Finding the pressure that gives HfO2 (P4_2/nmc) the wanted volume per atom

For HfO2 (P4_2/nmc), we search for the pressure that gives a volume per atom of 10.95 Å³, within 0.02 Å³. Each run uses PBEsol in the unnamed plane-wave code. We can run the calculations only at -2, -1, 0 and 50 GPa.

Starting at −2 GPa, we obtain 11.08 Å³. The current value is too high. Physics tells us that pressure lowers the volume per atom. On that basis we pick −1 GPa next and get 11.02 Å³. The linear estimate from the last two runs points to about 0.2 GPa, so we run the nearest setting, 0 GPa, and get 10.96 Å³. This lies within the tolerance, so the search stops here after three runs.